Picking out one of the antimony-doped crystals that contain sulfur by its substitution energy

The aim is to find, among 9 antimony-doped crystals that contain sulfur, a crystal whose substitution energy is 0.912 eV to within 0.060 eV. Each candidate is calculated in turn with MACE-MPA-0 using MACE. Earlier calculations already give the change in volume per atom for every candidate, as listed here:

```
candidate,crystal structure,defect,change in volume (%)
Cd2HgS3,Imm2,"Sb-doped, cell of 30 atoms",2.023
Zn2CdS3,P3m1,"Sb-doped, cell of 24 atoms",1.151
Pb5Se4S,R-3m,"Sb-doped, cell of 30 atoms",-0.614
MgHg2Te2S,P3m1,"Sb-doped, cell of 24 atoms",3.321
Zn3CdSeS3,Cm,"Sb-doped, +1.6% biaxial strain in the (001) plane, cell of 32 atoms",0.719
Zn5Cd2Se2S5,R3m,"Sb-doped, cell of 42 atoms",1.739
AlAgHg2S4,I-42m,"Sb-doped, cell of 32 atoms",1.597
Ga2TeS2,I4_1md,"Sb-doped, cell of 40 atoms",0.076
HfSn3S8,R-3m,"Sb-doped, cell of 24 atoms",0.626
```

The choice of candidates is guided by earlier results for antimony-doped crystals that contain sulfur, in which a larger change in volume per atom has mostly gone together with a higher substitution energy.

Sb-doped Ga2TeS2 was calculated first and gives a substitution energy of 1.239 eV. Being too high, this calls for a candidate with a change in volume per atom that is smaller. Sb-doped Pb5Se4S, at -0.614 %, gives 0.942 eV. That matches the target of 0.912 eV, and the search ends after two runs.